## Dependence of the minimum direct gap of SiGe (zinc blende) on pressure

The aim was to find the pressure at which the minimum direct gap of SiGe (zinc blende) reached 2.36 eV, within 0.01 eV. This was determined by calculations with G0W0@PBE in ABINIT. The calculations used structures that had previously been relaxed with PBEsol. Runs were possible only at the following settings: 0, 0.5, 1 and 1.5 GPa.

Starting at 0 GPa, the calculation gave a value of 2.23 eV.

Since the first run already lay at an end of the range and fell below the target, the remaining choices lay on a single side. The search moved to 1 GPa, where the result was 2.36 eV.

This value satisfied the tolerance set for the target, and the search finished after two runs in total.